Here is the search for an ionisation energy of 5.16 eV, within 0.08 eV, among 11 films with (110) faces. Each candidate was calculated in turn with r2SCAN in GPAW. All structures had been relaxed beforehand with PBE. Here is the band gap for each candidate, taken from earlier calculations:

```
candidate     crystal structure                    film  band gap (eV)
GaP(110)            zinc blende                  15.6 Å            1.4
KBH4(110)                 F-43m                   9.4 Å            6.1
BN(110)             zinc blende                  16.6 Å            3.1
ScPO4(110)             I4_1/amd                   4.7 Å            4.5
InCuTe2(110)              I-42d                   6.7 Å            0.7
CsH(110)              CsCl type                  16.3 Å            2.6
GaAs(110)           zinc blende                  10.2 Å            1.1
GaCuTe2(110)              I-42d                   6.5 Å            0.7
NaCl(110)             rock salt                   6.0 Å            4.8
BP(110)                       –  10 Å, P at the surface            0.8
GaCuSe2(110)              I-42d                   8.0 Å            1.2
```

Earlier results for films with (110) faces show that those with a larger band gap mostly have a higher ionisation energy as well, so I used that to guide the choice.

First up was GaCuSe2(110), with a result of 5.32 eV. With the result too high, GaAs(110) came next because of its smaller band gap (1.1 eV). It gave 5.21 eV. This one fits, and the search ended after two runs.